### Worked example: choosing from crystals of space group Fd-3m by transverse speed of sound

Worked exercise: from a list of 12 crystals of space group Fd-3m, identify one with a transverse speed of sound of 2.724 km/s, give or take 0.080 km/s. The calculations use SevenNet-l3i5 in SevenNet and are done one by one. We start from the following table, which gives the known mean atomic mass of each candidate.

| candidate | mean atomic mass (u) |
|---|---|
| SnTe2 | 125 |
| Sr2NF | 52 |
| CoRh | 81 |
| NiPd | 83 |
| Sc2Zr2O7 | 35 |
| Lu2Mn2O7 | 52 |
| SnS2 | 61 |
| SnSe2 | 92 |
| Cd2Ru2O7 | 49 |
| Sc2Hf2O7 | 51 |
| La2Mn2O7 | 45 |
| SnO2 | 50 |

Previous results for crystals of space group Fd-3m suggest that a higher mean atomic mass generally accompanies a lower transverse speed of sound. The choice of candidate is guided by this.

Starting with SnTe2, the calculation gives 1.021 km/s.

The target has not been reached, and so the next choice is CoRh, with a lower mean atomic mass (81 u). This gives 2.778 km/s.

This crystal is therefore the one we wanted, found after two runs.